The question is which of 13 crystals of two elements has a band gap of 0.50 eV, within 0.07 eV. I calculated candidates one at a time using LDA in Quantum ESPRESSO. All structures come from an earlier relaxation with PBE.

The table below lists the mean atomic mass of each candidate, which was already known.

| candidate | structure | mean atomic mass (u) |
|---|---|---|
| Na2Te | Pnma | 57.86 |
| Ti5Si3 | P6_3/mcm | 40.45 |
| SnO2 | rutile | 50.24 |
| NiSe | NiAs type | 68.83 |
| Ta5As6 | P6_3/mcm | 123.12 |
| PdS | NiAs type | 69.24 |
| WC | NiAs type | 97.93 |
| ZnS | R3m | 48.72 |
| CuCl | wurtzite | 49.50 |
| Al2O3 | C2/m | 20.39 |
| Au2Pt | I4/mmm | 196.34 |
| HfC | zinc blende | 95.25 |
| BP | wurtzite | 20.89 |

For crystals of two elements, earlier results point to a pattern: a higher mean atomic mass usually comes with a smaller band gap. That is what I went by here. I began with Al2O3 and got 4.38 eV. To bring the value down I chose Au2Pt, with a higher mean atomic mass (196.34 u). It gives 0.00 eV. Below the target, so I went to a lower mean atomic mass. Ta5As6 (123.12 u) gives 0.00 eV. Since the result is below the target, I picked HfC, with a lower mean atomic mass of 95.25 u. Its result is 0.24 eV. From a linear estimate over the last two runs, the mean atomic mass should be about 65.06 u. The closest remaining candidate is NiSe at 68.83 u, which gives 0.00 eV. NiSe broke the rule of thumb, moving away from the target, so mean atomic mass is only a rough guide. The search continued. Since the result is below the target, I picked SnO2, with a lower mean atomic mass of 50.24 u. Its result is 0.48 eV. This crystal is the match, and the search is finished after six runs.